### Pressure needed for a chosen effective hole mass in Cs4Au6S5 (P31m)

We look for the pressure at which Cs4Au6S5 (P31m) has an effective hole mass of 2.334 mₑ, within 0.030 mₑ. The runs use PBEsol in the unnamed plane-wave code. The available settings are 0, 0.5, 1 and 2 GPa. No other settings can be run.

Starting at 0 GPa yields 2.668 mₑ.

After a first run at the end of the range that came out too high, only one direction is left. 1 GPa gives 2.353 mₑ.

That matches 2.334 mₑ within the tolerance, and the search is done.